Out of 14 crystals that contain antimony, we want one whose elastic constant C33 comes to 85 GPa, with a tolerance of 5 GPa. The elastic constant C33 is computed with r2SCAN in the unnamed plane-wave code, one candidate after another.

Earlier calculations give the mean nearest-neighbour distance for each of the candidates, as listed below.

| candidate | mean nearest-neighbour distance (Å) |
|---|---|
| ZnGeSb2 (I-42d) | 2.6370 |
| ScAl2GaSb4 (P4/mmm) | 2.8686 |
| BaCa3Sb2O (I4mm) | 2.7757 |
| ThSb2 (P4/nmm) | 3.1919 |
| Ba2LaSbO6 (R-3) | 2.1917 |
| InCu2Sb (P-6m2) | 2.5977 |
| ZnAlSbSe (R3m) | 2.5139 |
| InBSbP (R3m) | 2.1995 |
| AlGa5SbP5 (P3m1) | 2.3870 |
| Ga4SbAs2P (P-42m) | 2.4469 |
| Sr2AgSbO6 (I4/m) | 2.1161 |
| In2SbP (R-3m) | 2.8337 |
| Al2SbAs (P-4m2) | 2.5363 |
| Ba8Sb4H2O (I4/mmm) | 2.9479 |

Among crystals that contain antimony, a larger mean nearest-neighbour distance mostly goes with a lower elastic constant C33, according to earlier results. That helps us decide which candidate to try.

For BaCa3Sb2O, the first crystal we try, the result is 42 GPa. That is too low, so we move to a crystal with a smaller mean nearest-neighbour distance: ZnAlSbSe, at 2.5139 Å. It gives 115 GPa. Drawing a straight line through the last two points, we expect the target near a mean nearest-neighbour distance of 2.6215 Å. We pick ZnGeSb2 (2.6370 Å), the nearest remaining, and get 83 GPa. ZnGeSb2, with 83 GPa, meets the target of 85 GPa. That took three runs.